The task is to find, among 9 crystals that contain sulfur, a crystal whose effective hole mass is 0.419 mₑ, with a tolerance of 0.050 mₑ. Each candidate is calculated in turn using PBE+D3 in GPAW. The calculations use structures that had previously been relaxed with PBE. The following table shows the minimum direct gap of the candidates, as found in earlier calculations.

```
candidate   structure  minimum direct gap (eV)
Ca2Zn2SeS3       P3m1                      1.6
Cs2CdAu4S4       Ibam                      2.1
ZnHg2S3            C2                      1.6
Au2PbS3            Cc                      0.4
Na2LiS3          Amm2                      1.6
Li2CuTeS3I         Cm                      1.2
Zn2Be2SeS3       P3m1                      2.0
SiGeS4           P2_1                      1.9
GaCuSeS            Cc                      0.4
```

Since earlier results for crystals that contain sulfur show the effective hole mass mostly to be larger when the minimum direct gap is larger, the candidates are chosen with this in mind. The search begins with Na2LiS3, for which the calculation gives 0.930 mₑ. As the result lies above the target, the next choice is Li2CuTeS3I, with a smaller minimum direct gap of 1.2 eV. It gives 0.783 mₑ. Since the value exceeds the target, the next candidate should have a smaller minimum direct gap. This is Au2PbS3, at 0.4 eV, which yields 0.393 mₑ. This is the crystal that was sought, so the search stops after three runs.